We look for the share of Ag replaced by Cu at which the density of Ag4SO (P-43m) reaches 5.660 g/cm³ within 0.030 g/cm³, and answer this with PBE calculations in the unnamed code. Only the settings 0, 25, 50, 75 and 100 % are open to calculation.

A first calculation at 75 % gives 5.582 g/cm³. The result falls short of the target, but one run alone does not indicate the direction. A second run at 100 % gives 5.112 g/cm³. The last step goes the wrong way, so we turn to 25 %, on the other side, and obtain 5.851 g/cm³. From a linear estimate through the last two runs, the target lies at about 44 %. The closest setting we can use is 50 %, which gives 5.660 g/cm³. This is close enough to the target of 5.660 g/cm³, which ends the search after four runs.